The pressure is varied until the volume per atom of LaYCuS4 (I4mm), calculated with PBEsol in VASP 6.6.1, lies within 0.10 Å³ of 17.98 Å³. Calculations are available only at 0, 5, 10, 15 and 20 GPa.

The search starts at 5 GPa, which gives 18.74 Å³.

So far the result is too high, and pressure lowers the volume per atom. The search therefore continues with 10 GPa, giving 17.97 Å³.

That is close enough to 17.98 Å³. The search needed two runs in all.